This search looked for a crystal among 9 crystals of space group R3 that contain nitrogen with a band gap of 3.7 eV, within 0.1 eV. The band gap was computed one candidate at a time, with PBE in CP2K 2026.2. The crystal structures used here had been relaxed beforehand with PBEsol. For all candidates, the mean atomic mass was already available, as shown in the table.

| candidate | mean atomic mass (u) |
|---|---|
| Ge3Sn3N8 | 49.01 |
| W2MoN3 | 84.28 |
| Zr3Hf3C2N2 | 86.12 |
| Hf3Ge3N8 | 61.82 |
| Zr3Ge3N8 | 43.12 |
| Zr3Si3N8 | 33.57 |
| Hf3Si3N8 | 52.27 |
| B6PN5 | 13.82 |
| Ti3Si3N8 | 24.28 |

Earlier results for crystals of space group R3 that contain nitrogen showed that those with a higher mean atomic mass mostly had a smaller band gap, and this was used to guide the choice of candidates. The first candidate was Ti3Si3N8, with a calculated band gap of 1.7 eV. This was too low, so a crystal with a lower mean atomic mass was chosen next: B6PN5, whose mean atomic mass was 13.82 u. It gave 3.7 eV. This met the target: B6PN5 gave 3.7 eV, and two runs had been needed in total.